In this exercise we ask at which biaxial strain in the (0001) plane the volume per atom of RbNiCl3 (P6_3/mmc) reaches 25.50 Å³, within 0.05 Å³. We answer it with PBE calculations in the unnamed plane-wave code. Only the settings -2.25, -1.5, -0.75 and 0 % are open to us, so we work with these.

As a starting point we take 0 %, which gives 26.18 Å³. With the result too high, we use a piece of physics: stretching a crystal usually gives it more volume. That puts the next setting at -0.75 %, and the calculation gives 25.84 Å³.

A straight line through the last two runs reaches the target at about -1.50 %. The nearest available setting is -1.5 %, and it gives 25.50 Å³. We are within the tolerance now, and the search stops.